Which of 14 crystals of two elements has a minimum direct gap of 1.5 eV, within 0.2 eV? Candidates are calculated one at a time with SCAN in GPAW. Structure relaxation had been done separately with PBE. Below, each candidate is listed with its known mean atomic mass.

```
candidate         mean atomic mass (u)
MgO (rock salt)                   20.2
Ga2O3 (C2/m)                      37.5
BP (R-3m)                         20.9
SrF2 (fluorite)                   41.9
GeO2 (Fd-3m)                      34.9
InP (R-3m)                        72.9
Si3Sn (P3m1)                      50.7
BP (zinc blende)                  20.9
HfO2 (P4_2/nmc)                   70.2
ScN (rock salt)                   29.5
SiO2 (P6_222)                     20.0
GaP (wurtzite)                    50.3
TiO2 (P3_221)                     26.6
Si3Sn (R3m)                       50.7
```

Earlier results are available for crystals of two elements. They show that the minimum direct gap mostly falls as the mean atomic mass rises, so a higher mean atomic mass points to a smaller minimum direct gap. This guides the selection.

For Si3Sn (P3m1), the first candidate, the minimum direct gap is 0.3 eV. The result is below the target. A lower mean atomic mass is chosen next: SrF2, with 41.9 u, which gives 7.4 eV. Drawing a straight line through the last two results gives a mean atomic mass near 49.2 u. GaP, with a mean atomic mass of 50.3 u, is the nearest candidate left and yields 1.6 eV. The result agrees with the target of 1.5 eV within the tolerance. This crystal is the one looked for.